### Finding the biaxial strain in the (001) plane at which SiGe9 (I-4m2) reaches a target in-plane stress

The goal is to find the biaxial strain in the (001) plane that brings the in-plane stress of SiGe9 (I-4m2) to -2.869 GPa, with a tolerance of 0.300 GPa. Each run is a PET-OMat-S calculation in UPET. In this exercise, calculations are limited to -2.4, -1.2, +1.2 and +2.4 %.

Starting at -1.2 %, we obtain -1.405 GPa. At this point the result is too high, and more stretching needs more tensile stress. The search therefore continues with -2.4 %, which yields -2.946 GPa. This lies within the tolerance of the target, so no further runs are needed. By interpolation, the setting for exactly -2.869 GPa is about -2.34 %.